**Fe6NiPd (P4/mmm): biaxial strain in the (001) plane required for a target density of states near the Fermi level**

Aim: find the biaxial strain in the (001) plane at which Fe6NiPd (P4/mmm) has a density of states near the Fermi level of 0.748 states/eV per atom, within 0.007 states/eV per atom. Calculations with r2SCAN in VASP 6.6.1. The structures used here were first relaxed with PBEsol. Settings that can be run are limited to -4.5, -3, -1.5 and 0 %.

The first calculation, at 0 %, yields 0.666 states/eV per atom.

The starting setting was the end of the available range, and its value was too low. The search can move in one direction only. Next: -3 %, giving 0.746 states/eV per atom.

That meets the target 0.748 states/eV per atom within tolerance. Search stopped after two runs.